Search over 12 crystals that contain phosphorus for a density of 7.827 g/cm³, within 0.200 g/cm³. Method: LDA. Program: SIESTA 5.4.2. One candidate per run.

The table lists the mean atomic mass of all candidates, known beforehand.

```
candidate    structure  mean atomic mass (u)
InBP2               R3                  46.9
GaIn2As2P         Imm2                  80.0
LiFePO4           Pnma                  22.5
Al2Ga2PN3           Cm                  33.3
SnP               R-3m                  74.8
AlBP2            P-3m1                  24.9
ZrHfCoP             Pm                  89.9
Al2PBr            R-3m                  41.2
PdB3P3            Amm2                  33.1
TaNb5P6           Amm2                  69.3
GaP        zinc blende                  50.3
AlInP2            P3m1                  50.9
```

The choice follows a trend seen in earlier results for crystals that contain phosphorus. There, a higher mean atomic mass mostly means a higher density.

Al2PBr is calculated first. It gives 3.491 g/cm³.

Too low, so the search moves to a higher mean atomic mass. ZrHfCoP has 89.9 u and gives 9.588 g/cm³.

A linear estimate from the last two results gives a mean atomic mass of about 75.8 u. The nearest candidate left is SnP (74.8 u). Result: 4.868 g/cm³.

By a straight line through the two latest results, the target lies near a mean atomic mass of 84.3 u. GaIn2As2P is closest among the rest, at 80.0 u, and gives 5.307 g/cm³.

No match found. Going by the results so far and the search rule, the wanted crystal should have a mean atomic mass from 80.0 u to 89.9 u. No untried candidate has a mean atomic mass in this range. The closest result was 9.588 g/cm³, for ZrHfCoP.